The question addressed here is which biaxial strain in the (10-10) plane gives ZnS (P6_3mc) an in-plane stress of 2.558 GPa, to within 0.300 GPa. Runs are carried out with HSE06 in VASP. The available runs are restricted to -2, -1, +1 and +2 %.

A first calculation at -1 % returns -1.373 GPa.

The value so far is too low. Since more stretching needs more tensile stress, the next setting lies on the side this indicates, and +1 % gives 1.324 GPa.

Fitting a straight line to the last two results puts the target at roughly +1.9 %. The closest setting that can be used is +2 %, and it gives 2.635 GPa.

The target is reached to within tolerance, and the search ends.